## Finding the biaxial strain in the (0001) plane at which AlN (wurtzite) reaches a target volume per atom

Goal: find the biaxial strain in the (0001) plane that gives AlN (wurtzite) a volume per atom of 10.60 Å³, to within 0.03 Å³. Method: PET-OMAD-S in UPET. The available settings are -2, -1, 0, +1 and +2 %. No other values can be run.

We start at -1 %. The result is 10.31 Å³. The value so far is too low. Since stretching a crystal usually gives it more volume, the next setting is +1 %. It gives 10.61 Å³. Close enough. The search stops after two runs. To hit 10.60 Å³ exactly, the setting would be about +0.93 %. This is an interpolation between the runs.